This part looks for the thickness of a film with (100) faces that gives Sr5TeSe4 (I4/m) an electron affinity of 2.43 eV, within 0.03 eV. All runs use PBEsol in VASP. The workflow supports runs at 5, 9.9, 14.9 and 19.9 Å and at no other settings.

The first run, at 19.9 Å, gives 2.63 eV. A first run at the outermost setting gave a value that was too high. The only way to go from there is toward the other end, so we tried 14.9 Å next and got 2.57 eV. The last step went the right way but not far enough, so we go further, to 9.9 Å. That gives 2.44 eV. That is inside the tolerance for a target of 2.43 eV, so we stop after three runs.